At which biaxial strain in the (010) plane does the minimum direct gap of Mg2SiGeN4 (P2_1) come to 3.591 eV, within 0.020 eV? Calculations with PBE+D3, run in SIESTA, are used to settle this. The geometries entering the workflow had already been relaxed using PBEsol, not the method of the property calculations. Runs are possible only at the following settings: -1, -0.5, 0, +0.5 and +1 %.

The search begins at 0 %, where the calculation gives 3.682 eV.

This is too high, and a single run does not show which way the setting should move, so a second run follows at +1 %. It gives 3.503 eV.

Drawing a straight line through the two most recent results puts the target near +0.51 %, so the next run uses the closest available setting, +0.5 %, and obtains 3.594 eV.

The result is within the tolerance, so the workflow accepts it and stops the search.